The density of Ti2MoN3 (I4/mmm) was to be brought to 7.11 g/cm³, within 0.02 g/cm³, by choosing the pressure. Each run used PBEsol in VASP. Runs were possible only at 0, 4, 8, 12 and 16 GPa.

The first run, at 12 GPa, gave 7.05 g/cm³. It is known that pressure raises the density. Because the current value was too low, 16 GPa was chosen next. It gave 7.12 g/cm³. The tolerance was met at this point, and the search for 7.11 g/cm³ was complete. Between the runs, 7.11 g/cm³ itself corresponded to about 15.43 GPa, by interpolation.